Tuning the lattice parameter c of MoSi2 (I4/mmm) by adjusting the pressure

This search looks for the pressure that brings the lattice parameter c of MoSi2 (I4/mmm) to 7.765 Å, with a tolerance of 0.003 Å, using PBEsol calculations run in VASP. The available settings for this search are 0, 1.5, 3, 4.5 and 6 GPa, so the answer has to be taken from these alone.

The initial setting is 4.5 GPa, and it gives 7.781 Å.

Because pressure usually shortens the lattice parameters, a result that is too high tells us which side of the range to try next. We therefore choose 6 GPa and obtain 7.767 Å.

This lies within the tolerance, which completes the search.